We search 9 crystals that contain tantalum for one with a density of 5.653 g/cm³ to within 0.300 g/cm³, running MACE-MPA-0 calculations in MACE 0.3.16 one candidate at a time.

The table below gives the known mean atomic mass of each candidate.

```
candidate,mean atomic mass (u)
Hf2TaN (Cmmm),138.0
TaNbWSi6 (Fmm2),69.6
NaTaNbAgO6 (R3),50.1
K2TaNbO6 (R3m),44.8
Mg2ScTa (Pmm2),68.6
HfTaMoC3 (P-3m1),81.9
TaInPb2O6 (P4/mmm),80.6
TaNb3C4 (Imm2),63.5
TaNb2P3 (P-3m1),76.6
```

In earlier results for crystals that contain tantalum, mean atomic mass and density mostly rise together: a higher mean atomic mass tends to mean a higher density.

First up is HfTaMoC3. Its density is 12.040 g/cm³.

Too high. We move to K2TaNbO6, whose mean atomic mass is lower at 44.8 u, and get 5.549 g/cm³.

With this result within the tolerance, we have found our crystal after two runs in total.